We sought the crystal among 11 crystals that contain indium whose maximum zone-centre phonon frequency without LO shift is 116.4 cm⁻¹, within 20.0 cm⁻¹. The maximum zone-centre phonon frequency without LO shift was calculated for one candidate at a time with MACE-MPA-0 in MACE.

The bulk modulus of each candidate is known from earlier calculations and is listed below.

| candidate | structure | bulk modulus (GPa) |
|---|---|---|
| Sc5InN6 | P2/m | 188 |
| InIr3 | Cu3Au type | 248 |
| Na2CrInO4 | C2/m | 98 |
| InNiCu | I4mm | 117 |
| Sc5InN6 | Cmmm | 187 |
| La2InCu | P4/mmm | 45 |
| MgIn2SnO6 | P-6m2 | 139 |
| In6P5N | P31m | 71 |
| Cr4InAuSe8 | F-43m | 65 |
| In8AgAu | C222 | 40 |
| Al2In2S3O3 | R3 | 87 |

For crystals that contain indium, earlier results indicate that the maximum zone-centre phonon frequency without LO shift is mostly higher where the bulk modulus is higher. The choice of candidates follows this trend.

1. For the first candidate, Sc5InN6 (Cmmm), the maximum zone-centre phonon frequency without LO shift came out as 569.2 cm⁻¹.
2. To lower the result, the next candidate needed a lower bulk modulus. In8AgAu, with 40 GPa, gave 132.2 cm⁻¹.

It is therefore the crystal that was looked for. The search required two runs.